A crystal with a minimum direct gap of 3.2 eV, to within 0.1 eV, is to be found among 11 crystals that contain silicon. Each candidate is calculated in turn with LDA (VWN) in FLEUR MaX-R8.1. The geometries were taken from an earlier relaxation with PBE. Below, the mean atomic mass, already known for every candidate, is listed.

```
candidate	structure	mean atomic mass (u)
TiSi2C3	I-4m2	23
SiC	P6_3mc	20
HfSiO4	Cmmm	45
RuSi	P2_13	65
Si2GeSnO8	Immm	31
ZrSiO4	Cmmm	31
HfSiC2	R3m	58
Si7Ge	P-43m	34
ZrSi3O8	P2/m	25
ZrSiC2	R3m	36
SiO2	P4_2/mnm	20
```

Earlier results for crystals that contain silicon show that those with a higher mean atomic mass mostly have a smaller minimum direct gap. This was used to guide the choice of candidates.

1. The calculation for the first candidate, Si7Ge, yields 0.3 eV.
2. A crystal with a lower mean atomic mass is required, as the last value is too low. SiC, whose mean atomic mass is 20 u, yields 3.3 eV.

The target 3.2 eV is thereby met, so this crystal was taken as the one looked for.